# Finding the biaxial strain in the (001) plane that gives RbKMg2F6 (P4/mmm) a chosen mean nearest-neighbour distance

At which biaxial strain in the (001) plane does the mean nearest-neighbour distance of RbKMg2F6 (P4/mmm) come to 2.140 Å, within 0.001 Å? Calculations with PBEsol in VASP 6.6.1 answer this. Runs are available only at the following settings: -2.4, -1.6, -0.8 and 0 %.

The first calculation is done at 0 % and comes out at 2.169 Å.

Going to −0.8 % is the natural next step, because the value is too high and stretching a crystal usually moves its atoms apart. The run at −0.8 % gives 2.163 Å.

That moved in the right direction, though not far enough. The next run, at −2.4 %, gives 2.141 Å.

This is close enough to 2.140 Å, so no further runs are needed.